The question for ZrSiO4 (I4_1/amd) is at which biaxial strain in the (100) plane its volume per atom reaches 11.21 Å³, within 0.01 Å³. We answer it with r2SCAN calculations in VASP 6.6.1. The calculations can be done at 0, +0.5, +1 and +1.5 % and at no other settings.

The first run, at +0.5 %, gives 11.04 Å³.

Our current value was too low. Physics helps here: stretching a crystal usually gives it more volume. That fixes the side of the next setting, +1.5 %, and the run there gave 11.20 Å³. That result falls inside the tolerance, and the search ends after two runs.